**Searching among crystals that contain tin for a given band gap**

This search runs through 15 crystals that contain tin to find a band gap of 1.0 eV, allowing 0.1 eV. Calculations with LDA in SIESTA are done for one crystal at a time. All structures had been relaxed with HSE06 before these calculations. Known values of mean atomic mass for the candidates are listed below.

```
candidate      structure  mean atomic mass (u)
MgSnAsP       I2_12_12_1                 62.23
SiSn               P-3m1                 73.40
Ba2ZrSnO6         P4/mmm                 58.06
MgSnSbP       I2_12_12_1                 73.94
SnPb4TeSe4           R3m                139.10
CdSn4Se5            I4/m                 98.21
MgSnBiP       I2_12_12_1                 95.74
SrSnO3              Pnma                 50.87
CdSnO3               R-3                 55.82
Na2HgSnTe2S2        Fmm2                 85.58
Ba2SnO4           I4/mmm                 65.34
Sn2Bi2O7           Fd-3m                 69.76
BaSnF6              R-3m                 46.25
MgSnPbSe3           P3m1                 97.85
ZnCdCu4Sn2S8          C2                 57.87
```

In earlier results for crystals that contain tin, the mean atomic mass and the band gap mostly move in opposite directions: a higher mean atomic mass comes with a smaller band gap. The search uses this.

The first candidate is MgSnBiP. Its band gap comes out as 0.0 eV. This is too low, so a crystal with a lower mean atomic mass is next: MgSnSbP, with 73.94 u. It gives 0.4 eV. A value below the target calls for a lower mean atomic mass. The choice is MgSnAsP, whose mean atomic mass is 62.23 u, and its result is 0.8 eV. Joining the last two results by a straight line gives a mean atomic mass of about 56.38 u for the target. CdSnO3, whose mean atomic mass is 55.82 u, is the nearest remaining choice and gives 1.0 eV. The search is complete. This crystal is the one that was looked for.